# Search over share of Hf replaced by Sc for the volume per atom of HfN (rock salt)

The aim is the share of Hf replaced by Sc at which HfN (rock salt) has a volume per atom of 11.25 Å³, within 0.01 Å³. Runs with PET-OMAD-S in UPET 0.3.1 are used to find it. Runs are available only at 0, 33.3, 66.7 and 100 %.

The run at 100 % comes first and gives 11.14 Å³. The starting setting lay at the limit of the range, and its value was below the target. All remaining candidates lay on one side of it. 66.7 % was tried next and gave 11.16 Å³. The last step went the right way but not far enough, so the next run is at 33.3 %. It gives 11.25 Å³. This is within the tolerance. The search ends after three runs.